The goal is a Young's modulus of 294.59 GPa, within 10.00 GPa, and the candidates are 12 crystals of space group F-43m. Calculations with GFN1-xTB in tblite are done for one candidate at a time.

From earlier calculations, the mean nearest-neighbour distance is already known for each candidate. The values are as follows.

```
candidate,mean nearest-neighbour distance (Å)
Si5SnN8,1.8794
Si5PbN8,1.9040
LiZr4CuS8,2.4142
TiSi5N8,1.8642
TiSi4GeN8,1.9110
Si4GePbN8,1.9420
NaLiAg6I8,2.8217
Al6GaBP8,2.3169
Si7SnC8,1.9357
HfSi4GeN8,1.9327
ZrSi5N8,1.8916
Si7PbC8,1.9498
```

In earlier results for crystals of space group F-43m, the mean nearest-neighbour distance and the Young's modulus mostly move in opposite directions, so that a larger mean nearest-neighbour distance tends to mean a lower Young's modulus. The candidates are picked with this in mind.

The search begins with NaLiAg6I8. Its Young's modulus is 21.93 GPa. This is too low, so the next candidate has a smaller mean nearest-neighbour distance: Si7PbC8, whose mean nearest-neighbour distance is 1.9498 Å. It gives 300.93 GPa. That value is close enough to 294.59 GPa, so this crystal is the one sought, found after two runs.